For NiAuPdSn (P3m1) I look for the biaxial strain in the (11-20) plane that brings the mean nearest-neighbour distance to 2.5248 Å within 0.0020 Å. The runs are PET-MAD-S 1.6 calculations done in UPET 0.3.1. Only the settings -2.4, -1.2, 0, +1.2 and +2.4 % are open to calculation.

The run at 0 % comes first and gives 2.5180 Å. The value so far is too low. Since stretching a crystal usually moves its atoms apart, I move to +1.2 %, which gives 2.5246 Å. This meets the target of 2.5248 Å within the tolerance, so no further run is needed.